## Matching a target volume per atom within a set of crystals of space group P-4m2

To find a crystal with a volume per atom of 11.5 Å³ (tolerance 0.5 Å³) among 9 crystals of space group P-4m2, we calculated candidates individually with PBE in VASP 6.6.1. The mean atomic mass of each candidate is already known and listed below.

| candidate | mean atomic mass (u) |
|---|---|
| Zn3Sn2PbP6 | 68.9 |
| HfNb2SnO8 | 50.9 |
| Al3InAs4 | 61.9 |
| GaInP2 | 61.6 |
| Mn4Si3Sb5 | 76.1 |
| MnFeNi3Pd3 | 75.8 |
| Hf4Si2GeSnO16 | 50.7 |
| Cs2Pb2I3Cl3 | 116.7 |
| Dy2Co3NiGe4 | 85.1 |

In earlier results for crystals of space group P-4m2, those with a higher mean atomic mass were mostly found to have a larger volume per atom, and the candidates were selected accordingly.

With MnFeNi3Pd3 as the first candidate, the volume per atom is 13.1 Å³.

Next, Zn3Sn2PbP6 was chosen for its lower mean atomic mass of 68.9 u, since the previous value was too high. It yields 23.7 Å³.

Against the expected trend, Zn3Sn2PbP6 moved the result further from the target. Since the mean atomic mass does not account for everything, we continued. With the value above the target, we turned to Hf4Si2GeSnO16, whose mean atomic mass is lower at 50.7 u, giving 11.8 Å³.

Since its value matches the target of 11.5 Å³ within the tolerance, this crystal is the one that was looked for.